### Which biaxial strain in the plane normal to [001] gives CoCl2 (CdI2 type) the volume per atom we want?

I want the volume per atom of CoCl2 (CdI2 type) to come to 20.22 Å³, within 0.10 Å³, and I search for the biaxial strain in the plane normal to [001] that achieves this with r2SCAN+rVV10 calculations in the unnamed plane-wave code. You can choose among -2.45, 0, +0.99 and +4.43 %, since these are the settings at which runs can be done.

I start at 0 % and get 20.45 Å³.

The value so far is too high. Since stretching a crystal usually gives it more volume, I know which side to search on, and I try -2.45 % next. It gives 19.80 Å³.

No setting reaches the target within the tolerance. The neighbouring settings -2.45 % and 0 % give results on either side of 20.22 Å³, but neither is close enough. The closest is 0 %, with 20.45 Å³. A straight line between the two results reaches 20.22 Å³ at about -0.87 %.